## Finding a target minimum direct gap among crystals of space group R3m

Using SG4 in VASP 6.6.1, we calculate the minimum direct gap of 9 crystals of space group R3m one at a time until one reaches 0.37 eV, within 0.05 eV. Earlier calculations give the mean nearest-neighbour distance of each candidate:

| candidate | mean nearest-neighbour distance (Å) |
|---|---|
| AlGaAsP | 2.381 |
| AlInAsP | 2.424 |
| AlTlAsP | 2.436 |
| Al2SbAs | 2.511 |
| AlGa3P4 | 2.351 |
| Ga3AlAs4 | 2.448 |
| B2SbAs | 2.109 |
| MgCd4Te5 | 2.803 |
| Ga3AlN4 | 1.921 |

Among crystals of space group R3m, a larger mean nearest-neighbour distance mostly goes with a smaller minimum direct gap, according to earlier results. This guides our next pick.

We start with B2SbAs, whose minimum direct gap comes out at 1.40 eV. The value is too high. Next comes Ga3AlAs4, whose mean nearest-neighbour distance of 2.448 Å is larger, and it gives 0.70 eV. We fit a straight line to the last two results and read off a mean nearest-neighbour distance of about 2.608 Å. Next is Al2SbAs, whose mean nearest-neighbour distance of 2.511 Å is closest. It gives 0.39 eV. That value matches the target, 0.37 eV, and the search ends after three runs.